The aim here is to find the pressure at which AlPt (P2_13) has a mean nearest-neighbour distance of 2.5783 Å, give or take 0.0010 Å, using calculations with PBEsol in VASP. Any answer has to come from a short list, since runs are available at 0, 2.5, 5 and 7.5 GPa and nowhere in between.

At 2.5 GPa, the starting point, the result is 2.5872 Å. At this point the value is too high. It is well established that pressure usually brings the atoms closer together, so 7.5 GPa is the sensible next step. It gives 2.5696 Å. A straight line through the last two runs reaches the target at about 5.0 GPa. The nearest available setting is 5 GPa, which gives 2.5782 Å. That is within the tolerance, so the search stops here.